## Screening crystals that contain aluminium by maximum zone-centre phonon frequency without LO shift

Which of these 14 crystals that contain aluminium has a maximum zone-centre phonon frequency without LO shift of 605.57 cm⁻¹, within 10.00 cm⁻¹? We find out by running optB88-vdW in CP2K 2026.2 on one candidate at a time.

From earlier calculations we already have the bulk modulus of each candidate, and we put them in a table.

| candidate | structure | bulk modulus (GPa) |
|---|---|---|
| La2AlSi | Amm2 | 56 |
| AlGa2As2P | I-4m2 | 66 |
| AlSb | zinc blende | 48 |
| Al2SbAs | R3m | 56 |
| AlGaBi2 | P3m1 | 37 |
| AlRu | CsCl type | 200 |
| Al4As3P | P-43m | 71 |
| AlIn2Sb2P | I-4m2 | 46 |
| AlGaSbP | Pmm2 | 60 |
| YScAlN3 | P3m1 | 190 |
| YAlInN3 | P3m1 | 174 |
| AlInBiAs | P3m1 | 42 |
| AlGaInSb3 | P3m1 | 42 |
| LiAlS2 | R-3m | 64 |

Earlier results for crystals that contain aluminium show that those with a higher bulk modulus mostly have a higher maximum zone-centre phonon frequency without LO shift. We use that to pick which candidate to try.

We start with AlIn2Sb2P, and its maximum zone-centre phonon frequency without LO shift comes out at 314.85 cm⁻¹. The result is below the target, so we go for a higher bulk modulus. With YScAlN3, at 190 GPa, we get 661.85 cm⁻¹. If we draw a straight line through the last two points, the target sits near a bulk modulus of 167 GPa. The closest remaining candidate is YAlInN3, at 174 GPa, and it gives 608.52 cm⁻¹. That is the one we want, so we stop the search after three runs.